The task is to find, among 14 crystals that contain iodine, a crystal whose band gap is 3.323 eV within 0.100 eV. The calculations use PBE in Quantum ESPRESSO. They are done one candidate at a time. Before these calculations, all structures had been relaxed with PBE+D3(BJ).

The candidates and their known mean atomic mass:

```
candidate          mean atomic mass (u)
IrAsI (P3m1)                      131.3
BiIO (P4/nmm)                     117.3
ZnHgBiI (P3m1)                    150.5
YI3 (P-31m)                       117.4
NbBi2SbI2 (P-6m2)                 147.7
ScI3 (P-31m)                      106.4
LiBiI4 (C2/m)                     120.6
BiSbS2I2 (Pmc2_1)                 108.1
YIO (P4/nmm)                       77.3
SbI3 (P-31m)                      125.6
BiI3 (P-31m)                      147.4
ZnHgSbI (P3m1)                    128.7
LaYGeI2 (R3m)                     110.8
LaIO (P4/nmm)                      93.9
```

The trend holds within crystals that contain iodine. Earlier results link a higher mean atomic mass to a smaller band gap in most cases. So the mean atomic mass guides the choice. We start with NbBi2SbI2. The result is 0.000 eV. Below the target, so we move to a lower mean atomic mass. LaIO (93.9 u) yields 3.253 eV. This crystal is the one sought. The search took two runs.